To find a crystal among 8 crystals of space group I4/mmm that contain oxygen whose minimum direct gap equals 1.2 eV within 0.1 eV, we calculated the minimum direct gap candidate by candidate using PBEsol in GPAW 26.7.0. For each candidate, the mean nearest-neighbour distance obtained in earlier calculations is given in the table below.

```
candidate	mean nearest-neighbour distance (Å)
Ca4As2O	2.5522
Ba2ZrO4	2.2456
Ba2HfO4	2.2424
Sr4As2O	2.7191
Ba2TiO4	2.1995
Sr4P2O	2.6748
Sr2HfO4	2.1542
Y2TeO2	2.4546
```

Among crystals of space group I4/mmm that contain oxygen, earlier results indicate that a larger mean nearest-neighbour distance is mostly accompanied by a smaller minimum direct gap. This relation was used to select the next candidate.

The search started with Ba2ZrO4, whose minimum direct gap comes out as 3.2 eV.

As the value lies above the target, the search continued with Sr4P2O, which has a larger mean nearest-neighbour distance of 2.6748 Å and gives 1.2 eV.

The crystal thus meets the target of 1.2 eV within the tolerance and is the one the search was aimed at.